Which biaxial strain in the (100) plane yields the wanted volume per atom for ReWS4 (Cm)

The volume per atom of ReWS4 (Cm) should come to 18.51 Å³, within 0.05 Å³. The biaxial strain in the (100) plane that achieves this is sought with r2SCAN+D3(BJ) in VASP. The available settings are -1.5, 0, +1.5 and +3 %, and nothing in between can be run.

The first run, at 0 %, gives 17.83 Å³. Current value: too low. It is known that stretching a crystal usually gives it more volume. Accordingly, +3 % comes next and gives 18.49 Å³. This lies within the tolerance. Done in two runs.